The uniaxial stress of InP (zinc blende) depends on the strain along [110] under uniaxial stress, and GFN1-xTB runs in tblite 0.8.0 are used to find where it reaches 1.0 GPa, within 0.2 GPa. Calculations can be performed at -2.4, -1.2, +1.2 and +2.4 % only.

At -1.2 %, the first run yields -0.9 GPa.

The result is too low, and because more stretching needs more tensile stress, the search moves to +2.4 %. This run gives 1.7 GPa.

A straight line through the last two runs reaches the target at about +1.4 %. The nearest available setting is +1.2 %, which gives 0.9 GPa.

With this result inside the tolerance, the workflow finishes after three runs.

The table below lists all runs described above, in the order in which they were made.

| strain (%) | uniaxial stress (GPa) |
|---|---|
| -1.2 | -0.9 |
| 2.4 | 1.7 |
| 1.2 | 0.9 |